The goal is to find the pressure at which the density for BP (zinc blende) comes to 3.00 g/cm³, within 0.01 g/cm³. I ran GFN1-xTB calculations in tblite at several settings. For reference, the setup only allows runs at 0, 2, 4, 6 and 8 GPa.

The first run, at 0 GPa, gives 2.90 g/cm³. The current value is too low, and pressure raises the density. That makes 4 GPa the sensible next step. It gave 2.97 g/cm³. A straight-line fit to the last two runs points to about 5.7 GPa. The nearest setting is 6 GPa, with a result of 3.00 g/cm³. That's within the tolerance, so the search is done.